Target: a surface energy of 0.6 J/m² (tolerance 0.1 J/m²) among 12 films that contain sodium. I run PBE in the unnamed plane-wave code on one candidate after another. From earlier calculations I already have the mean nearest-neighbour distance of each candidate:

| candidate | crystal structure | film | mean nearest-neighbour distance (Å) |
|---|---|---|---|
| NaGe2N3(110) | Cmc2_1 | 15.1 Å | 1.9190 |
| Na2CoSnO4(010) | C2/m | 7.9 Å | 2.0651 |
| Na2CdSi(110) | F-43m | 9.9 Å | 2.8466 |
| NaCuO2(010) | C2/m | 8.3 Å | 1.8761 |
| Na3LiI4(10-10) | R-3m | 3.9 Å | 2.8696 |
| NaCuCl2(11-20) | P3m1 | 6.1 Å | 2.3588 |
| NaHg2(10-11) | P6/mmm | 10.7 Å | 3.0903 |
| NaBiS2(11-20) | R-3m | 16.3 Å | 2.7058 |
| Na6BiSb(11-20) | P-6m2 | 5.4 Å | 3.1020 |
| Na3BiO4(100) | I-42m | 7.9 Å | 2.1037 |
| Na4MgTe2Cl2(100) | I4/mmm | 8.8 Å | 2.7871 |
| NaFeF3(110) | Cmcm | 12.1 Å | 2.0730 |

In earlier results for films that contain sodium, mean nearest-neighbour distances and surface energies mostly move in opposite directions, a larger mean nearest-neighbour distance with a lower surface energy. That guides which candidate I try.

1. I start with Na6BiSb(11-20): 0.3 J/m².
2. Since the value is too low, I pick Na2CdSi(110), whose mean nearest-neighbour distance is smaller at 2.8466 Å. Result: 0.3 J/m².
3. The result is too low. Next is NaCuCl2(11-20), with a mean nearest-neighbour distance of 2.3588 Å, which is smaller. It gives 0.0 J/m².
4. Against the rule of thumb, NaCuCl2(11-20) takes me further from the target. The mean nearest-neighbour distance alone does not decide it, and I go on. Since the value is too low, I pick NaCuO2(010), whose mean nearest-neighbour distance is smaller at 1.8761 Å. Result: 1.6 J/m².
5. The linear estimate from the last two results is a mean nearest-neighbour distance of roughly 2.1778 Å. The closest remaining candidate is Na3BiO4(100), at 2.1037 Å. Result: 0.7 J/m².

It matches 0.6 J/m² within the tolerance, so this is the crystal I wanted.